**The pressure at which Ga2TeSe (P-6m2) reaches a set minimum direct gap**

The minimum direct gap of Ga2TeSe (P-6m2) depends on the pressure. The aim is a value of 0.937 eV, within 0.060 eV. The runs use r2SCAN+rVV10 in VASP. The structures used here come from an earlier relaxation with PBE+D3(BJ). Calculations are available only at 0, 2, 4 and 8 GPa.

At 8 GPa, the first run gives 1.077 eV. A value that is too high came from the first run. That run used a setting at the end of the range. The remaining candidates all lie on one side. 4 GPa comes next. The result is 0.764 eV. Settings 4 GPa and 8 GPa are neighbours. One result lies above 0.937 eV, the other below it. Both are outside the tolerance. The closer result belongs to 8 GPa and is 1.077 eV. A linear estimate places the target at about 6.2 GPa.